At what pressure does SiGe (P3m1) reach a change in volume per atom of -2.440 %, to within 0.200 %? To find out, we run PBE calculations in GPAW at several settings. The set of settings that can be run is fixed to 1, 2, 3 and 4 GPa.

We start at 3 GPa and get -3.619 %.

That is too low, and one run does not tell us which way to go, so we try 2 GPa next. It gives -2.493 %. The result falls within the tolerance, which completes the search.